We want the biaxial strain in its plane at which SnSO4 (single layer) has an ionisation energy of 8.054 eV, to within 0.005 eV. The runs below use PBEsol in GPAW 26.7.0. For this question, the choice is limited to -1, -0.5, 0, +0.5 and +1 %, since those are the only settings at which runs are possible.

We start at +0.5 %. This gives 7.966 eV.

Too low. One run is not enough to know which way to go, so the next run is at 0 %. It gives 8.005 eV.

Drawing a straight line through the last two results, the target falls at about -0.63 %. The nearest setting we can use is -0.5 %. It gives 8.038 eV.

The last change helped but fell short. Pushing on to -1 % yields 8.064 eV.

The target of 8.054 eV is bracketed by -1 % and -0.5 %, two neighbouring settings, and no available setting hits it within the tolerance. We report -1 % as the closest, at 8.064 eV. Drawing a straight line between the two results gives a crossing at about -0.81 %.